How I picked one of the crystals with the rutile structure that contain fluorine for its lattice parameter a

The question is which of 12 crystals with the rutile structure that contain fluorine has a lattice parameter a of 5.4424 Å, within 0.0300 Å. I calculated the lattice parameter a one candidate at a time with PBEsol in Quantum ESPRESSO 7.5.

These are the candidates and their mean atomic mass, which I already had.

```
candidate,mean atomic mass (u)
MgF2,21
PbF2,82
SnF2,52
PdF2,48
NiF2,32
VF2,30
BeF2,16
ZnF2,34
MnF2,31
CdF2,50
CoF2,32
CaF2,26
```

For crystals with the rutile structure that contain fluorine, earlier results show that those with a higher mean atomic mass mostly have a larger lattice parameter a, so I used that to guide the choice.

I started with VF2, which gives 4.7258 Å.

The value is too low, so SnF2 is tried next for its higher mean atomic mass of 52 u. It gives 5.4623 Å.

This crystal is the one I was searching for.